Among 15 crystals of two elements, one with a density of 6.240 g/cm³ to within 0.400 g/cm³ was sought. Candidates were calculated one at a time with optB88-vdW in CP2K.

Below, the candidates are listed together with their mean atomic mass, which is known beforehand.

```
candidate,structure,mean atomic mass (u)
TiO2,P2_1/c,26.6
WSe2,R3m,113.9
NbC,P6_3/mmc,52.5
VB2,P6/mmm,24.2
MoC,NiAs type,54.0
HfO2,P2_1/c,70.2
ZnAu,P4/nmm,131.2
HfSi2,P6_422,78.2
ZrIr3,Cu3Au type,167.0
BP,zinc blende,20.9
MoN,NiAs type,55.0
AlCo,CsCl type,43.0
AuBi,NiAs type,203.0
TiAl3,I4/mmm,32.2
PbO,Pmn2_1,111.6
```

In earlier results for crystals of two elements, a higher mean atomic mass usually came with a higher density. Candidates were selected with this in mind.

Calculation starts with PbO, which gives 8.958 g/cm³. The value lies above the target. The search therefore moves to HfO2, whose mean atomic mass of 70.2 u is lower, and obtains 10.241 g/cm³. Contrary to the rule of thumb, the value for HfO2 lies further from the target, which indicates that the mean atomic mass alone does not decide the outcome. As the value is above the target, BP is chosen next for its lower mean atomic mass of 20.9 u, and it gives 2.935 g/cm³. The linear estimate based on the last two results is a mean atomic mass of about 43.2 u. Of the candidates not yet calculated, AlCo (43.0 u) lies nearest and yields 6.250 g/cm³. The search thus ends with this crystal, which meets the target within the tolerance.